Calculations with LDA, run in PySCF, are used to find the number of layers that gives HfSeS (P3m1) a band gap of 0.615 eV within 0.009 eV. Before these calculations, the structures were relaxed with PBE+D3(BJ), which is not the method used here. Calculations are possible at 1, 2, 3 and 4 layers and at no other settings.

The first run, at 2 layers, gives 0.535 eV.
This is too low. One run does not show which direction to take, so a second run is made at 1 layer. It gives 0.616 eV.
This is within the tolerance, and the search ends here.